We look for the biaxial strain in the (100) plane that gives GeSe (Pnma) a volume per atom of 22.52 Å³, within 0.05 Å³, using rev-vdW-DF2 calculations in VASP 6.6.1. The available runs cover -2.4, -1.6, -0.8 and 0 % and nothing in between.

Starting from 0 %, the calculation gives 23.45 Å³.

So far the result is too high, and stretching a crystal usually gives it more volume. That points the search toward -0.8 %, where the value becomes 23.13 Å³.

A linear estimate based on the last two runs lands at about -2.32 %, so the next run uses -2.4 %, the nearest available setting. It gives 22.51 Å³.

This lies close enough to the target to end the search.